This section determines the biaxial strain in the (001) plane for which AlP (zinc blende) attains a mean nearest-neighbour distance of 2.3957 Å, to within 0.0010 Å, using GFN1-xTB calculations in tblite. Only the settings -1.6, -0.8, 0, +0.8 and +1.6 % are available for the runs.

The initial run is made at 0 % and gives 2.4079 Å.

So far the value is too high. Since stretching a crystal usually moves its atoms apart, the next setting should lie on the side that corrects this, and -1.6 % was chosen. It gave 2.3955 Å. The value now agrees with the target of 2.3957 Å within the tolerance, and the search is complete after two runs.